This search looks for the pressure that brings the band gap of KAuSeO6 (P312) to 2.014 eV, to within 0.007 eV, using MS2 calculations in GPAW. A prior relaxation with PBE provided the crystal structures for these calculations. Runs are available only at the following settings: 0, 4, 8 and 12 GPa.

The initial run is made at 0 GPa and gives 1.859 eV.

With the first run at an end of the range and its value too low, only one direction is left to explore. The workflow continues with 8 GPa: 1.998 eV.

The direction was right, the step too small. Continuing to 12 GPa gives 2.015 eV.

This is within the tolerance of the target, and the search ends after three runs.